For VAlFe2 (Heusler), the aim is a mean nearest-neighbour distance of 2.424 Å, within 0.001 Å. The strain along [001] under uniaxial stress is varied, and each setting is calculated with PBEsol in the unnamed code. The accessible settings are limited to -4.5, -3, -1.5 and 0 %.

A first run at 0 % gives 2.442 Å.

The value so far is too high. It is known that stretching a crystal usually moves its atoms apart. The next run therefore uses -1.5 %, which gives 2.436 Å.

The last two runs define a straight line that meets the target at roughly -4.5 %. The setting -4.5 % lies closest to this. It gives 2.424 Å.

The target of 2.424 Å is thus met within the tolerance. The search ends after three runs.